We ask which of 9 crystals that contain nitrogen has a bulk modulus of 218.42 GPa, within 3.00 GPa. We compute the bulk modulus for one candidate at a time with SevenNet-l3i5+D3(BJ) in SevenNet 0.13.0. For each candidate, the volume per atom is known from previous calculations. These values are shown below.

```
candidate    structure  volume per atom (Å³)
Be2InN2Cl        P-6m2                10.873
YSc2In2N5         C2/m                12.516
AlGaIn6N8           Pm                14.545
Sc4GaN5           R-3m                10.885
Ta6NbSbN8O8         P1                13.661
Sc4AlN5           C2/m                10.688
SiGe2Sn3N8          Cm                11.462
HfSi5N8           R-3m                 9.076
AgCNO           P2_1/m                14.351
```

Among crystals that contain nitrogen, those with a larger volume per atom mostly have a lower bulk modulus, according to earlier results. The search uses this trend.

1. Our first candidate, AgCNO, yields 18.85 GPa.
2. The result is too low. We therefore pick a crystal with a smaller volume per atom: HfSi5N8, at 9.076 Å³. It gives 300.93 GPa.
3. By a linear estimate, the target corresponds to a volume per atom of about 10.619 Å³. Sc4AlN5, at 10.688 Å³, is the nearest remaining choice. It yields 212.71 GPa.

The search ends without a match. The results so far and the search rule place the wanted crystal at a volume per atom between 9.076 Å³ and 10.688 Å³. No untried candidate has a volume per atom in that range. The closest result was that of Sc4AlN5, at 212.71 GPa.